Among 11 crystals with the zinc-blende structure, we look for one whose mean nearest-neighbour distance equals 2.31 Å within 0.03 Å. SevenNet calculates the mean nearest-neighbour distance at the SevenNet-0+D3(BJ) level for one candidate at a time. Below, the table shows the mean atomic mass already available for all candidates.

| candidate | mean atomic mass (u) |
|---|---|
| GaSb | 95.7 |
| SiC | 20.0 |
| LiBr | 43.4 |
| MgS | 28.2 |
| ZnO | 40.7 |
| ZnTe | 96.5 |
| ZnS | 48.7 |
| HgS | 116.3 |
| ZnSe | 72.2 |
| GaN | 41.9 |
| HgTe | 164.1 |

Earlier results show a trend within crystals with the zinc-blende structure. A higher mean atomic mass mostly comes with a larger mean nearest-neighbour distance, which points to the next candidate.

The search begins with HgS. Its mean nearest-neighbour distance comes out at 2.57 Å. Too high. The next choice is ZnSe, with a lower mean atomic mass of 72.2 u, and it returns 2.45 Å. A linear estimate places the target at about 20.7 u in mean atomic mass, so we run SiC, whose mean atomic mass of 20.0 u is nearest. The result is 1.88 Å. From the last two results, a linear estimate gives a mean atomic mass of about 59.4 u. The closest candidate left is ZnS (48.7 u), which gives 2.33 Å. This crystal satisfies the target of 2.31 Å within the tolerance, and the search closes after four runs.